We determine the biaxial strain in the (010) plane at which Sn5Se7S3 (Cm) has a density of 5.42 g/cm³. The tolerance is 0.01 g/cm³. Calculations use PBE+D3(BJ) as implemented in VASP. Calculations are available only at 0, +0.8, +1.6 and +2.4 %.

At +2.4 %, the first calculation yields 5.35 g/cm³.
The current result is too low. It is known that stretching a crystal usually lowers its density. This points to +0.8 %, which yields 5.49 g/cm³.
A linear estimate places the target near +1.60 %. The closest available setting is +1.6 %. The run gives 5.42 g/cm³.
With this result inside the tolerance, the search stops.